**Selecting a crystal from crystals of four elements by its mean nearest-neighbour distance**

The target is a mean nearest-neighbour distance of 1.9298 Å, within 0.0200 Å, and the candidates are 9 crystals of four elements. Calculations with AM05 in SIESTA are run for one candidate after another. For all candidates, the mean atomic mass is available before the search begins. The values are as follows.

```
candidate           mean atomic mass (u)
HfSi4Ge4C (R3m)                     59.3
SnBi2Te2S2 (I-4m2)                 122.3
NaLiLu2O4 (I-4m2)                   55.5
Li2TlCuO2 (I4mm)                    52.3
AlIn2Cu3O6 (C2/m)                   45.3
CsLiCrO4 (F-43m)                    36.5
SiGe10Sn4C (Pm)                     77.6
Mg3Zn3TeSe5 (P31m)                  66.0
SrZnNF (P4/nmm)                     46.5
```

Among crystals of four elements, a higher mean atomic mass has mostly gone with a larger mean nearest-neighbour distance in earlier results. This trend guides the choice of candidates.

The search begins with Mg3Zn3TeSe5, which gives 2.5030 Å.

To bring the value down, the next candidate should have a lower mean atomic mass. The choice is CsLiCrO4, at 36.5 u, which gives 1.9268 Å.

This crystal is the one that was looked for, so the search ends here.